## Finding the share of Ca replaced by Sr at which Ca4InBi (P4mm) reaches a target lattice parameter a

Sought: the share of Ca replaced by Sr that brings the lattice parameter a of Ca4InBi (P4mm) to 4.9110 Å, within 0.0200 Å. Each run uses PBE in VASP 6.6.1. The available settings are 0, 37.5, 50, 87.5 and 100 %. No other setting can be run.

At 100 %, the first calculation gives 5.2655 Å. The search began at the limit of the available settings, and the result there was too high. With only one direction left open, the next run took 87.5 % and returned 5.2313 Å. That moved toward the target without reaching it, so the search goes on to 37.5 %, which gives 5.0541 Å. The result moved the right way, though not far enough. At 0 %, the next run gives 4.8998 Å. Since the result is within the tolerance, the search ends. Interpolating between the runs places exactly 4.9110 Å near 2.7 %.